This search looks for the strain along a shortest lattice vector under uniaxial stress that brings the ionisation energy of GeSnSe2S2 (single layer) to 5.94 eV. A deviation of up to 0.02 eV is accepted. All runs use r2SCAN in GPAW. Runs were possible only at the settings -2, -1, 0, +1 and +2 %.

Run one is at 0 %, with a result of 6.15 eV. The value is too high. A single run cannot show the trend, so we also run at −1 %. That gives 6.05 eV. A linear estimate from the last two points puts the target near −2.1 %. We run at −2 %, the closest setting available. The result is 5.95 eV. The result falls within the tolerance. In total, the search took three runs.